Which thickness of a film with (110) faces gives Mo (bcc) the density of states near the Fermi level we want

For Mo (bcc), I searched for the thickness of a film with (110) faces that gives a density of states near the Fermi level of 0.83 states/eV per atom, within 0.01 states/eV per atom. The runs used LDA in SIESTA. The crystal structures had been relaxed beforehand with PBE, a different method from the one used here. The settings available to me are 6.7, 11.2, 15.7 and 20.1 Å, and nothing in between.

I started at 15.7 Å. That gives 0.79 states/eV per atom.

That is too low. One run doesn't show which way to go, so I made a second one at 11.2 Å. It gives 0.83 states/eV per atom.

That result meets the target within the tolerance. No further runs are needed.